The aim is to find the biaxial strain in the (0001) plane at which the volume per atom of AlInP2 (R3m) comes to 22.03 Å³, within 0.08 Å³. Calculations with PBE in VASP are used for this. The available settings are limited to -4.5, -3, -1.5 and 0 %, and no runs can be made at other values.

A first run is made at 0 %. It gives 23.50 Å³. The value obtained is too high. Physically, stretching a crystal usually gives it more volume. The search accordingly proceeds to -3 %, with a result of 22.49 Å³. The last two runs, joined by a straight line, point to about -4.4 %. At -4.5 %, the nearest setting available, the result is 21.99 Å³. This value meets the tolerance, and no further runs are needed.